## Tuning the lattice parameter a of HfTi3Se8 (C2/m) by pressure

Goal: a lattice parameter a of 11.571 Å for HfTi3Se8 (C2/m), within 0.010 Å, by choice of pressure. The runs are done with PET-MAD-S 1.6 in UPET. The calculations can be set up for the following settings and no others: 0, 0.5, 1, 1.5 and 2 GPa.

We start at 1 GPa and obtain 11.662 Å. So far the result is too high. We know that pressure usually shortens the lattice parameters. This points to 2 GPa as the next setting, which gives 11.570 Å. This falls within the tolerance. The search is complete after two runs.